Crystals that contain bromine screened for a target Young's modulus

The task is to find, among 13 crystals that contain bromine, a crystal with a Young's modulus of 24 GPa, within 1 GPa. Candidates are calculated one after another with PBEsol in VASP. For each candidate, the mean nearest-neighbour distance has already been calculated. These values are collected in the following table.

```
candidate             structure  mean nearest-neighbour distance (Å)
Ca2BrCl3                     Pm                                 2.74
Cs2AgAsBr6                Fm-3m                                 2.89
CsHgBr3        cubic perovskite                                 3.00
Cs4I3Br                   Im-3m                                 3.86
KNaBr2                   P4/mmm                                 3.14
Mg4AsBr3Cl2               P-62m                                 2.56
Cs3I2Br                  I4/mmm                                 3.69
Cs2InAgBr2Cl4            I4/mmm                                 2.81
Cs3I2Br                  P4/mmm                                 3.81
CsZnBr3                P6_3/mmc                                 2.84
Mg2PBr                    P-6m2                                 2.65
Cu2BrCl                  Pmc2_1                                 2.32
Ba3SrBr2N2                   Pm                                 2.85
```

Earlier results for crystals that contain bromine show that those with a larger mean nearest-neighbour distance mostly have a lower Young's modulus. This guides the choice of the next candidate. For Mg2PBr, taken first, the result is 37 GPa. The value is above the target, which points to a larger mean nearest-neighbour distance. Accordingly, KNaBr2 (mean nearest-neighbour distance 3.14 Å) is calculated and gives 24 GPa. The result falls within the tolerance, and the search among the crystals stops here after two runs.